At which share of Ga replaced by In does the volume per atom of AlGa3O6 (R3) reach 9.7 Å³, within 0.1 Å³? We answer this with PBE calculations in Quantum ESPRESSO. The accessible settings are restricted to 0, 33.3, 66.7 and 100 %.

We start at 66.7 % and obtain 11.0 Å³.
This is too high, and one run does not show which direction lowers it. A second run at 0 % gives 9.7 Å³.
The search is complete after two runs, since this value matches the target within the tolerance.